Finding the share of Ge replaced by Si that gives Ge3Sn (P3m1) the lattice parameter a we want

Our goal here is a lattice parameter a of 4.127 Å for Ge3Sn (P3m1), within 0.006 Å. We vary the share of Ge replaced by Si and calculate each setting with GFN1-xTB in tblite 0.8.0. The runs are limited to 0, 16.7, 66.7, 83.3 and 100 %, and nothing in between.

Our first try is at 0 %, and it comes out at 4.196 Å.

Starting at an end of the range, we get a value that is too high. That leaves one direction to search in. 66.7 % comes next and gives 4.131 Å. That falls inside the tolerance around the target, and we are done after two runs.